**Pd2Si (P-62m): finding the right thickness of a film with (10-10) faces for a target mean nearest-neighbour distance**

Goal for Pd2Si (P-62m): find the thickness of a film with (10-10) faces at which its mean nearest-neighbour distance reaches 2.4101 Å, within 0.0020 Å. We calculate this with PBEsol in VASP. The available settings are limited to 5.6, 11.2, 16.8 and 22.4 Å, and the answer must be sought among these.

Starting point 5.6 Å, result 2.3902 Å. Since the first run already used an extreme setting and its value was too low, the search can only move one way. 16.8 Å is next and gives 2.4269 Å. Target is somewhere between 5.6 Å and 16.8 Å. A run at 11.2 Å, between the two, gives 2.4106 Å. That matches 2.4101 Å within the tolerance. Search finished.

Below is the full list of runs described above, kept in run order.

| thickness (Å) | mean nearest-neighbour distance (Å) |
|---|---|
| 5.6 | 2.3902 |
| 16.8 | 2.4269 |
| 11.2 | 2.4106 |